## Tuning the mean nearest-neighbour distance of InCuO2 (R-3m) by biaxial strain in the (11-20) plane

Calculations with PBE in SIESTA were used to locate the biaxial strain in the (11-20) plane at which the mean nearest-neighbour distance of InCuO2 (R-3m) came to 1.972 Å, within 0.001 Å. Only the settings 0, +0.75, +1.5 and +2.25 % were available for the calculations.

The starting point was +1.5 %, with a result of 1.963 Å.
The value obtained so far was too low. Since stretching a crystal usually moves its atoms apart, the search moved to +2.25 %, which gave 1.971 Å.
The target of 1.972 Å was thus met within the tolerance, and no further runs were made.